### Screening crystals that contain ruthenium for a prescribed maximum zone-centre phonon frequency without LO shift

The question to be answered is which of 13 crystals that contain ruthenium has a maximum zone-centre phonon frequency without LO shift of 402.0 cm⁻¹, within 10.0 cm⁻¹. The maximum zone-centre phonon frequency without LO shift is calculated for one candidate at a time with PBE in Quantum ESPRESSO.

For each candidate, the mean nearest-neighbour distance has been calculated previously. These values are collected in the table.

<table>
<tr><th>candidate</th><th>structure</th><th>mean nearest-neighbour distance (Å)</th></tr>
<tr><td>Ru2SiGe</td><td>P2_1</td><td>2.4261</td></tr>
<tr><td>CoRuSi2</td><td>P4/mmm</td><td>2.4558</td></tr>
<tr><td>Ru4Ge3C</td><td>R3</td><td>2.1905</td></tr>
<tr><td>NbRuSb</td><td>half-Heusler</td><td>2.6800</td></tr>
<tr><td>RuWMo2</td><td>Heusler</td><td>2.7195</td></tr>
<tr><td>RuSb2</td><td>Pnnm</td><td>2.6531</td></tr>
<tr><td>SrRuO3</td><td>cubic perovskite</td><td>2.1472</td></tr>
<tr><td>AlAgRhRu</td><td>F-43m</td><td>2.6792</td></tr>
<tr><td>IrRuSi2</td><td>P4/mmm</td><td>2.5668</td></tr>
<tr><td>NiRuSi4</td><td>P4/mmm</td><td>2.3755</td></tr>
<tr><td>ZrRu3C</td><td>Pm-3m</td><td>2.2135</td></tr>
<tr><td>RuTe2</td><td>Pnnm</td><td>2.6576</td></tr>
<tr><td>TiTaRu2</td><td>P4/mmm</td><td>2.6919</td></tr>
</table>

For crystals that contain ruthenium, earlier results indicate that the maximum zone-centre phonon frequency without LO shift is mostly lower where the mean nearest-neighbour distance is larger. This trend is used in choosing the next candidate.

The search is begun with NbRuSb, for which 222.8 cm⁻¹ is obtained.

Since the result falls short of the target, the next candidate should have a smaller mean nearest-neighbour distance. Ru2SiGe is chosen (2.4261 Å), and 413.4 cm⁻¹ is obtained.

The linear estimate from the last two results is a mean nearest-neighbour distance of about 2.4413 Å. Since CoRuSi2, at 2.4558 Å, is the closest candidate remaining, it is calculated next, giving 448.2 cm⁻¹.

The rule of thumb is not followed by CoRuSi2, whose result lies further from the target. Factors other than the mean nearest-neighbour distance must therefore play a part, and the search is continued. A value above the target calls for a crystal with a larger mean nearest-neighbour distance. The choice falls on RuSb2 (2.6531 Å), which yields 234.9 cm⁻¹.

If the last two results are joined by a straight line, the target corresponds to a mean nearest-neighbour distance of roughly 2.4985 Å. Among those not yet calculated, IrRuSi2 (2.5668 Å) is nearest, and the result is 403.4 cm⁻¹.

This result is within the tolerance of the target, so the search among the crystals is complete.